Screening crystals of space group Pmm2 for a target density

We searched among 14 crystals of space group Pmm2 for one with a density of 4.2 g/cm³, within 0.1 g/cm³, calculating the density with PBE in the unnamed plane-wave code for one candidate at a time. For all candidates, the mean atomic mass is available in advance and is summarized below.

| candidate | mean atomic mass (u) |
|---|---|
| Na | 23 |
| Zn4Se3S | 66 |
| AlBSb3P2 | 66 |
| Ga3InAs4 | 78 |
| HfN | 96 |
| Mg3Si | 25 |
| Ti3NiSi4 | 39 |
| Al3BP4 | 27 |
| Cd2TeSe5 | 93 |
| Mg3Hf | 63 |
| Ga4Sb3As | 90 |
| Zr2AlSe4 | 75 |
| ZnBe3Se4 | 51 |
| ZrAl3B3N | 27 |

Earlier results for crystals of space group Pmm2 show that those with a higher mean atomic mass mostly also have a higher density, and this trend guided the choice among the candidates. We began with Zr2AlSe4, for which the calculation yields 5.3 g/cm³. As the value lies above the target, the search continued with Mg3Hf, which has a lower mean atomic mass of 63 u and gives 4.8 g/cm³. Going by a linear estimate through the last two results, the target lies at a mean atomic mass near 49 u. Among the remaining crystals, ZnBe3Se4 is closest with 51 u, and it gives 4.5 g/cm³. A straight line through the last two results puts the target at a mean atomic mass of about 39 u. Of those left, Ti3NiSi4 comes nearest (39 u), and it gives 4.6 g/cm³. Unexpectedly in light of the rule of thumb, Ti3NiSi4 brings the value further from the target, implying that more than the mean atomic mass is involved. We then continued the search. As the value lies above the target, the search continued with ZrAl3B3N, which has a lower mean atomic mass of 27 u and gives 4.2 g/cm³. This crystal is therefore the one sought, and the search ended after five runs.